## Tuning the minimum optical phonon frequency of Al2GaInSb4 (Pmm2) by pressure

We searched for the pressure that brings the minimum optical phonon frequency of Al2GaInSb4 (Pmm2) to 36.3 cm⁻¹ within 0.5 cm⁻¹, calculating each setting with PBEsol in VASP. Calculations are available only at 0, 1, 2, 3 and 4 GPa, so the answer is limited to these settings.

The first run, at 0 GPa, gives 41.0 cm⁻¹. With the first run at an extreme setting giving too high a value, there was only one way to go, and 1 GPa was run next, giving 38.9 cm⁻¹. From a straight line through the two latest points, the target should lie at about 2.2 GPa. The closest setting, 2 GPa, gives 36.5 cm⁻¹. That is close enough to the target, 36.3 cm⁻¹, and the search stops here after three runs.